## Finding the biaxial strain in the (0001) plane that gives AlBAs2 (R3m) a chosen in-plane stress

The task: find the biaxial strain in the (0001) plane at which AlBAs2 (R3m) has an in-plane stress of 3.3 GPa, to within 0.4 GPa. We compute with TPSS in VASP. The set of possible settings consists of -2, -1, +1 and +2 % and nothing in between.

A first run at -1 % returns -1.9 GPa. The current result is too low. We use the fact that more stretching needs more tensile stress and choose +1 % as the next setting. This run gives 1.8 GPa. Through the last two results, a straight line hits the target near +1.8 %. At +2 %, the nearest setting we can use, we get 3.4 GPa. We accept this result, since it falls within the tolerance around the target 3.3 GPa. The search ends after three runs.